For BeSiP2 (R3m), the share of P replaced by As is adjusted until the density comes to 4.097 g/cm³, within 0.080 g/cm³. The density is calculated with PBEsol in VASP. Runs are available only at 0, 25, 75 and 100 %.

The first setting is 0 %. It gives 2.499 g/cm³. The starting setting was the most extreme one available. Its value fell short of the target. Settings on the far side do not exist, so the search moved the other way. With 25 %, the value is 2.962 g/cm³. The last two runs, joined by a straight line, point to about 86 %. The next run is at 75 %, the nearest setting. It gives 3.774 g/cm³. A linear estimate from the last two runs puts the target near 95 %. The closest setting is 100 %, which gives 4.126 g/cm³. The search finished after four runs. The last result is within the tolerance.

Each run described above appears in the table below. The order is the order of computation.

```json
[
  {"share replaced (%)": 0, "density (g/cm³)": 2.499},
  {"share replaced (%)": 25, "density (g/cm³)": 2.962},
  {"share replaced (%)": 75, "density (g/cm³)": 3.774},
  {"share replaced (%)": 100, "density (g/cm³)": 4.126}
]
```